### CoPtO2 (R-3m): matching a target mean nearest-neighbour distance by adjusting the pressure

Our aim is a mean nearest-neighbour distance of 1.9082 Å for CoPtO2 (R-3m), within 0.0005 Å. The setting to vary is the pressure, and each run is a PBEsol calculation in Quantum ESPRESSO. Runs can be done at 0, 1.5, 3 and 4.5 GPa, but not at any setting in between or beyond.

A first calculation at 4.5 GPa yields 1.9025 Å. Physics helps here: pressure usually brings the atoms closer together. As the current value is too low, we move to 3 GPa. The result is 1.9055 Å. From a straight line through the two latest results, the target should be reached at about 1.6 GPa. Running at 1.5 GPa, the nearest option, gives 1.9085 Å. This result is close enough, so no further runs are needed.